Question: which of 9 films with (001) faces has an ionisation energy of 5.72 eV, within 0.08 eV? The ionisation energy is calculated with LDA in GPAW 26.7.0, one candidate at a time. The calculations used structures previously relaxed with r2SCAN.

Table: band gap of the candidates, from earlier calculations.

| candidate | crystal structure | film | band gap (eV) |
|---|---|---|---|
| Si3Sn(001) | Cmcm | 8.0 Å, H-capped | 1.096 |
| PbF2(001) | Pnma | 11.5 Å | 4.188 |
| BaTeO3(001) | P2_1/m | 6.8 Å | 3.661 |
| PbS(001) | rock salt | 14.8 Å | 0.702 |
| MgSiO3(001) | C2/c | 7.4 Å | 3.130 |
| Al4GeO8(001) | C2/m | 22.8 Å | 2.139 |
| MgS(001) | rock salt | 10.4 Å | 2.725 |
| BaWO4(001) | I4_1/a | 12.5 Å | 4.305 |
| AgCl(001) | rock salt | 22.2 Å | 0.677 |

The selection uses a trend seen in earlier results for films with (001) faces: a larger band gap mostly comes with a higher ionisation energy.

1. Run 1: Al4GeO8(001), ionisation energy 6.88 eV.
2. Above target, so the next choice is AgCl(001), with a smaller band gap of 0.677 eV. It yields 5.73 eV.

The target of 5.72 eV is met by AgCl(001), at 5.73 eV. Total: two runs.